Searching crystals that contain boron for a crystal with a target effective electron mass

The task was to identify, among 8 crystals that contain boron, a crystal with an effective electron mass of 0.29 mₑ ± 0.03 mₑ. I calculated candidates one by one using PBEsol in VASP. I start from the band gap of the candidates, which earlier calculations have already determined. The values are listed below.

\begin{tabular}{lrr}
\hline
candidate & structure & band gap (eV) \\
\hline
Sc2In3B3N8 & Pm & 0.91 \\
Al5B2As7 & R3m & 0.35 \\
Na3BSe2S & Cc & 2.14 \\
NaBBr4 & Cmcm & 4.19 \\
B5Sb3As2 & Imm2 & 0.55 \\
Y2Al3B3N8 & Pm & 1.29 \\
Al3BN4 & P-43m & 3.24 \\
Zn2AgBO4 & I-42m & 0.38 \\
\hline
\end{tabular}

Among crystals that contain boron, earlier results indicate that a larger band gap usually comes with a larger effective electron mass. This tells me which candidate to try.

1. I started with Na3BSe2S and obtained 1.27 mₑ.
2. The result is above the target. Next came Al5B2As7, with a smaller band gap of 0.35 eV, which gave 0.10 mₑ.
3. By a linear estimate from the last two results, the target corresponds to a band gap near 0.64 eV. The closest candidate left is B5Sb3As2, at 0.55 eV. It gave 0.30 mₑ.

This crystal is the one I was looking for.